### Finding a target effective hole mass for ZnTe (P6_422) by varying the biaxial strain in the (10-10) plane

Our question is simple to state: what biaxial strain in the (10-10) plane brings the effective hole mass of ZnTe (P6_422) to 0.118 mₑ, to within 0.002 mₑ? Calculations with PBEsol in SIESTA 5.4.2 will tell us. Runs are available at -3, -2, -1 and 0 % and at no other settings.

A first calculation at 0 % yields 0.258 mₑ.

The value from the first run, made at the end of the range, is too high. The remaining settings all lie on one side, so −2 % comes next. It yields 0.123 mₑ.

The last step went the right way but not far enough, so we go further, to −3 %. This gives 0.119 mₑ.

This result is close enough to the target, so the search stops after three runs.